### Defect formation energy among point defects in crystals that contain arsenic

Among 14 point defects in crystals that contain arsenic, one is sought whose defect formation energy equals 3.16 eV to within 0.10 eV. Candidates are calculated in turn with PBEsol, using VASP. Listed below is the maximum shift of a host atom of each candidate, as found in earlier calculations.

| candidate | crystal structure | defect | max. shift of a host atom (Å) |
|---|---|---|---|
| In3Sb2As | I-4m2 | As vacancy, cell of 29 atoms | 0.31 |
| In3AsPN | Imm2 | N vacancy, cell of 29 atoms | 0.27 |
| GaAlAs2 | Cm | Al-on-Ga antisite (site 2 of 4), cell of 32 atoms | 0.01 |
| In6As5P | Cm | In vacancy (site 6 of 6), cell of 23 atoms | 0.35 |
| Al3Ga2As2P3 | Cm | As-on-Ga antisite (next to 2 As and 2 P), cell of 30 atoms | 0.21 |
| Al5GaAs6 | Pmm2 | Ga-on-Al antisite (site 3 of 3), cell of 24 atoms | 0.00 |
| Tl2Pt10AsP | Pmmm | Pt interstitial, cell of 29 atoms | 0.32 |
| In4AsPN2 | I-42m | As-on-P antisite, cell of 32 atoms | 0.06 |
| GaIn3As3P | Pmm2 | Ga-on-In antisite (next to 3 As and 1 P), cell of 32 atoms | 0.14 |
| Be2Si2As3P | Pm | As vacancy (site 2 of 3), cell of 31 atoms | 0.43 |
| In7As2P5 | Imm2 | P-on-As antisite, cell of 28 atoms | 0.08 |
| GaInBAs3 | P3m1 | As vacancy (next to 3 B and 1 In), cell of 23 atoms | 1.14 |
| Cd2SiGeAs4 | I-4 | Ge vacancy, cell of 31 atoms | 0.65 |
| AlGaInAs3 | P3m1 | As vacancy (next to 3 Al and 1 In), cell of 23 atoms | 0.95 |

Among point defects in crystals that contain arsenic, a larger maximum shift of a host atom has generally gone together with a higher defect formation energy in earlier results, and the search makes use of this. The As vacancy in In3Sb2As is calculated first and gives 2.38 eV. The value lies below the target. The search therefore turns to the As vacancy in Be2Si2As3P, whose maximum shift of a host atom of 0.43 Å is larger, and obtains 2.33 eV. The result for the As vacancy in Be2Si2As3P moved away from the target, contrary to the rule of thumb. The maximum shift of a host atom is therefore not the only factor, and the search continues. Since the value is too low, the Ge vacancy in Cd2SiGeAs4 is calculated next, its maximum shift of a host atom (0.65 Å) being larger. The result is 2.79 eV. A straight line through the preceding two results points to a maximum shift of a host atom of about 0.83 Å. The candidate nearest this value is the As vacancy in AlGaInAs3 (0.95 Å), for which 3.20 eV is obtained. This crystal therefore meets the requirement, and the search ends.